Finding the biaxial strain in the (001) plane that gives CaPd2As2 (I4/mmm) the wanted mean nearest-neighbour distance

Let's find, for CaPd2As2 (I4/mmm), the biaxial strain in the (001) plane at which the mean nearest-neighbour distance is 2.698 Å, allowing 0.001 Å either way. The calculations are done with PBE in CP2K 2026.2. Here the choice is fixed in advance: a run is possible at 0, +1, +2 and +3 % and at no other setting.

Our first run is at 0 %, and it returns 2.690 Å. Here is the reasoning. The value is too low, and stretching a crystal usually moves its atoms apart. Following that, we pick +1 % and get 2.698 Å. Here the result is inside the tolerance, and the search is done after two runs.